This search asks which of 12 crystals that contain indium reaches a mean nearest-neighbour distance of 2.510 Å, with a tolerance of 0.008 Å. The calculations use GFN1-xTB in tblite and treat the candidates one by one.

We already know the mean atomic mass for all candidates, and it is listed below.

\begin{tabular}{lrr}
\hline
candidate & structure & mean atomic mass (u) \\
\hline
In6As5P & P3m1 & 91 \\
In6As5N & P3m1 & 90 \\
In4As2PN & P-42m & 82 \\
Al2In5As3P4 & R3m & 70 \\
AlInP2 & I-42d & 51 \\
Al2InAs2P & P3m1 & 58 \\
AlGaIn3P5 & C222\_1 & 60 \\
AlIn4P5 & I-4m2 & 64 \\
In5SbAs2P2 & Imm2 & 91 \\
GaInAsP & C2 & 73 \\
In3TlAs4 & P3m1 & 106 \\
Al3InAs2P2 & R3m & 51 \\
\hline
\end{tabular}

Earlier work on crystals that contain indium shows a trend that helps here, since a higher mean atomic mass tends to come with a larger mean nearest-neighbour distance. Following this trend, we can pick the next candidate more sensibly. Our first choice is Al3InAs2P2. Its mean nearest-neighbour distance turns out to be 2.405 Å. The result is too low. Following our rule, we turn to GaInAsP, which has a higher mean atomic mass of 73 u, and obtain 2.462 Å. That falls short of the target, so we move to a higher mean atomic mass and calculate In4As2PN (82 u). The result is 2.405 Å. The result for In4As2PN has moved away from the target, against our rule of thumb, which shows that the mean atomic mass is not all that matters. We continue the search from here. To bring the value up toward the target, we pick a crystal with a higher mean atomic mass, namely In3TlAs4 with 106 u. It yields 2.639 Å. To bring the value down toward the target, we pick a crystal with a lower mean atomic mass, namely In6As5N with 90 u. It yields 2.516 Å. That is close enough to 2.510 Å, which makes this crystal the one we wanted. We needed five runs to find it.